The density of crystals of space group P3m1: looking for a match

We search 14 crystals of space group P3m1 for a density of 6.402 g/cm³, allowing 0.100 g/cm³ either way. One candidate at a time, the density is calculated with LDA in CP2K 2026.2. We already know the mean atomic mass of all candidates, as the following table shows.

| candidate | mean atomic mass (u) |
|---|---|
| AgSbI4 | 122.87 |
| MgPbAs2 | 95.34 |
| AlInB2N4 | 27.43 |
| TiMoTe3S | 93.11 |
| Bi4IN | 162.80 |
| HgPbS2 | 117.98 |
| Ge15Sn | 75.51 |
| AlGa3PN3 | 38.64 |
| LaYS3 | 64.80 |
| YCuTe2 | 101.91 |
| CoNiPI | 68.88 |
| Si3Ge | 39.22 |
| Ca2BiCl | 81.15 |
| Al3SbP2 | 44.11 |

For crystals of space group P3m1, earlier results point to a simple trend: the mean atomic mass and the density tend to rise together, so a higher mean atomic mass mostly means a higher density. That trend guides our choice.

The first candidate is CoNiPI, and its density comes out at 6.147 g/cm³. The value lies below the target, so we turn to Ge15Sn, whose mean atomic mass of 75.51 u is higher. It comes out at 5.573 g/cm³. Ge15Sn did not behave as the rule of thumb suggested: its result moved away from the target. So the mean atomic mass is not the whole story, and we keep searching. We are too low, which points to a crystal with a higher mean atomic mass. With 95.34 u, MgPbAs2 fits, and it gives 5.687 g/cm³. The result is below the target. We therefore move to a higher mean atomic mass and try HgPbS2 (117.98 u), which gives 6.880 g/cm³. Joining the last two results with a straight line points to a mean atomic mass of about 108.91 u. Among the remaining crystals, YCuTe2 is closest with 101.91 u. It yields 6.380 g/cm³. This is the crystal we were looking for.